Using VASP with PBE, we search for the strain along [001] under uniaxial stress that gives MoSi2 (I4/mmm) a volume per atom of 13.682 Å³, accepting any result within 0.020 Å³ of this value. Within the present set of calculations, the setting can take only the values -2.4, -1.2, 0, +1.2 and +2.4 %, and values in between are not accessible.

The first run, at 0 %, gives 13.584 Å³.

As the current result is too low and stretching a crystal usually gives it more volume, the search continues on the side this indicates, with +1.2 %. That run gives 13.690 Å³. That is close enough to the target, so the search stops at this point, having taken two runs.